Among 11 crystals that contain gallium, the search looks for one with a formation energy of -1.625 eV/atom (within 0.060 eV/atom). Each candidate is calculated separately with r2SCAN in VASP.

Earlier calculations give the mean nearest-neighbour distance for every candidate, as shown in the following table.

```
candidate           mean nearest-neighbour distance (Å)
YAl2GaN4 (C2/m)                                  2.0507
AlGa3In2Sb6 (P3m1)                               2.6953
Ga3Te2S (P-3m1)                                  2.7875
Ga2CdO4 (spinel)                                 2.0333
GaIn6As2P5 (I4mm)                                2.6395
Al5GaSb6 (Pmm2)                                  2.6714
Al4GaSb5 (Imm2)                                  2.6702
Ga8Pb3 (Immm)                                    2.7197
GaInSb2 (Pmn2_1)                                 2.6980
Ga2InCuO4 (P-6m2)                                1.9768
AlGaInAs3 (Pm)                                   2.4767
```

For crystals that contain gallium, the mean nearest-neighbour distance and the formation energy have mostly risen together in earlier results. Those with a larger mean nearest-neighbour distance tend to have a higher formation energy, and this guides the choice.

1. The search starts with YAl2GaN4, whose formation energy turns out to be -1.138 eV/atom.
2. Too high, so the next choice is Ga2InCuO4, whose mean nearest-neighbour distance is smaller (1.9768 Å). The result is -1.602 eV/atom.

The search stops here, since this crystal is the one that was looked for.